### Setting the pressure to reach a chosen minimum direct gap in Mg2SiSnN4 (I-4)

For Mg2SiSnN4 (I-4), we search for the pressure that brings the minimum direct gap to 2.701 eV. A result within 0.010 eV counts as a match. The method is PBEsol, and the program is Quantum ESPRESSO. The runs are limited to 0, 2, 4 and 8 GPa.

The first result, at 0 GPa, is 2.437 eV. The search started at one end of the range, and the result was too low. That leaves only the settings on one side. I chose 4 GPa for the next run. The result was 2.575 eV. From the last two runs, a straight line puts the target near 7.7 GPa. We use 8 GPa, which is nearest. This gives 2.703 eV. This is within the tolerance of the target, so the search ends.